## Finding the biaxial strain in the (0001) plane that gives MgCdS2 (R3m) the wanted maximum zone-centre phonon frequency without LO shift

Question: at which biaxial strain in the (0001) plane does MgCdS2 (R3m) reach a maximum zone-centre phonon frequency without LO shift of 338.7 cm⁻¹, to within 0.7 cm⁻¹? The answer comes from PBEsol calculations run in VASP. Keep in mind that results exist only at -2, -1, 0, +1 and +2 %.

Starting at +2 %, we get 328.9 cm⁻¹.
At the end of the range, the first run gave a value that is too low. That leaves settings on one side only. Next is +1 %, which gives 331.6 cm⁻¹.
The last two points, joined by a straight line, hit the target at about -1.6 %. At -2 %, the nearest setting on offer, the result is 343.4 cm⁻¹.
Going by a straight line through the last two runs, the target should be at about -0.8 %. Running at the nearest setting, -1 %, gives 339.0 cm⁻¹.
This lands within the tolerance around the target of 338.7 cm⁻¹, so no further runs are needed.